Target: a band gap of 0.7 eV, within 0.1 eV, among 10 crystals of space group I4_1/amd. Each candidate is calculated in turn using PBEsol in Quantum ESPRESSO 7.5.

Earlier calculations supply the mean nearest-neighbour distance for the candidates, tabulated here.

```json
[
  {"candidate": "Ta2N", "mean nearest-neighbour distance (Å)": 2.1417},
  {"candidate": "HfNbC2", "mean nearest-neighbour distance (Å)": 2.2581},
  {"candidate": "ZrO2", "mean nearest-neighbour distance (Å)": 2.0654},
  {"candidate": "NaMo2O4", "mean nearest-neighbour distance (Å)": 2.0831},
  {"candidate": "BaLi4N2", "mean nearest-neighbour distance (Å)": 2.0885},
  {"candidate": "BaCu2O2", "mean nearest-neighbour distance (Å)": 1.9792},
  {"candidate": "Li3GaN2", "mean nearest-neighbour distance (Å)": 1.9073},
  {"candidate": "ScAgO2", "mean nearest-neighbour distance (Å)": 2.1206},
  {"candidate": "CuPt", "mean nearest-neighbour distance (Å)": 2.6534},
  {"candidate": "FeB", "mean nearest-neighbour distance (Å)": 1.9543}
]
```

The choice is guided by earlier results for crystals of space group I4_1/amd: where the mean nearest-neighbour distance is larger, the band gap is mostly smaller. A first calculation, for ScAgO2, gives 0.3 eV. The last result is too low, so a crystal with a smaller mean nearest-neighbour distance comes next: ZrO2, at 2.0654 Å. It gives 3.9 eV. The straight line through the two latest results meets the target at a mean nearest-neighbour distance near 2.1145 Å. The next candidate, BaLi4N2 (2.0885 Å), returns 0.7 eV. Close enough to 0.7 eV, so this crystal is the one looked for.